### Band gap of ZrHfGe2O8 (I-4) as a function of biaxial strain in the (001) plane

We look for the biaxial strain in the (001) plane that gives ZrHfGe2O8 (I-4) a band gap of 3.794 eV, to within 0.020 eV. Each run is a PBE calculation in VASP. The choice of settings is fixed. Calculations can be done at -2, -1, 0, +1 and +2 %, and at no other values.

The search begins at 0 %, with a result of 3.908 eV.

Too high, then. With one run, the direction is not yet clear. We try +1 % next and get 3.801 eV.

The result matches 3.794 eV within the tolerance. We stop here.